We searched 14 films that contain barium for a work function of 4.46 eV (within 0.07 eV). The work function of each candidate was computed in turn with PBE in GPAW 26.7.0. The following table collects the mean nearest-neighbour distance for each candidate, as obtained in earlier calculations.

```
candidate          crystal structure                    film  mean nearest-neighbour distance (Å)
BaCu(10-10)                 P6_3/mmc                   7.8 Å                               2.8461
BaCoCuAs2(100)                 I-4m2                   8.3 Å                               2.5345
Ba2AlAs(010)                    Amm2                  10.2 Å                               3.0077
Ba2Sn(010)                      Pnma                   5.7 Å                               3.4204
Ba6AlIn2As3(010)                   –  8 Å, In at the surface                               3.0625
BaPtSb(11-20)                  P-6m2                   6.9 Å                               2.9050
BaY2Si3(100)                       –   8 Å, Y at the surface                               2.7904
Ba2SrHg3(110)                      –  8 Å, Ba at the surface                               3.4163
BaSrBi(010)                     Imm2                   5.3 Å                               3.4515
BaAl2Pb2(100)                      –  9 Å, Pb at the surface                               2.9146
BaNiCuAs2(100)                 I-4m2                   4.2 Å                               2.4933
Ba2AgAuBi2(11-20)              P-6m2                   7.5 Å                               3.0344
BaZn2(001)                      Imma                   8.2 Å                               2.8211
BaSi(001)                       Cmcm                  12.5 Å                               2.9028
```

Among films that contain barium, a larger mean nearest-neighbour distance has mostly gone together with a smaller work function in earlier results. This trend guides which candidate we try next.

The search starts with BaAl2Pb2(100), which gives 3.43 eV.

Since the value is too low, the next candidate should have a smaller mean nearest-neighbour distance. We chose BaNiCuAs2(100), with 2.4933 Å, and found 4.41 eV.

This is within the tolerance of the target value, so this crystal is the one we were looking for, found after two runs.